For ZrTiTa2N4 (Pmm2), the biaxial strain in the (001) plane is varied until the volume per atom reaches 11.03 Å³ within 0.03 Å³, with each run calculated by r2SCAN in VASP. The choice is limited to -2, -1, 0, +1 and +2 %, because runs were possible only at these settings.

The first run, at 0 %, gives 10.74 Å³. Up to this point the value was too low. It is known that stretching a crystal usually gives it more volume, so the search moved to +2 % and obtained 11.05 Å³. The difference from the target is within the tolerance, and the search was complete after two runs. Exactly 11.03 Å³ would lie at about +1.87 %, based on interpolation between the runs.